The goal is a formation energy of -3.97 eV/atom, within 0.09 eV/atom. There are 16 crystals of space group P4/mmm that contain fluorine to choose from, and each is calculated with PET-MAD-S 1.6+D3(BJ) in UPET 0.3.1 only when needed. Below, the known mean atomic mass of each candidate is listed:

| candidate | mean atomic mass (u) |
|---|---|
| BaSrF4 | 50.16 |
| Cs2CdCl2F2 | 69.59 |
| Rb2BaZnF6 | 48.76 |
| Rb4SrSe2F2 | 69.49 |
| K4SrSe2F2 | 48.88 |
| Al2GaF9 | 24.56 |
| Rb2MgZnF6 | 37.46 |
| Li2MgHgF6 | 35.28 |
| CsKF2 | 52.50 |
| SrCaF4 | 33.95 |
| ScAl2F9 | 22.49 |
| K2AlF5 | 25.02 |
| Li2MgCdF6 | 26.46 |
| CaF2 | 26.02 |
| SrLi4Se2F2 | 34.59 |
| Rb2CdCl2F2 | 56.03 |

For crystals of space group P4/mmm that contain fluorine, the mean atomic mass and the formation energy mostly rise together in earlier results, with a higher mean atomic mass going with a higher formation energy. The choice below follows this.

As a first candidate, Cs2CdCl2F2 gives -2.38 eV/atom. The result is too high, so the search moves to a lower mean atomic mass. For Rb2MgZnF6, with 37.46 u, the value is -3.24 eV/atom. Since the result is too high, we pick a crystal with a lower mean atomic mass, namely Al2GaF9 (24.56 u), and get -3.54 eV/atom. With the value above the target, ScAl2F9 is chosen for its lower mean atomic mass of 22.49 u. It yields -3.94 eV/atom. This crystal matches the target of -3.97 eV/atom within the tolerance, so it is the one we were looking for.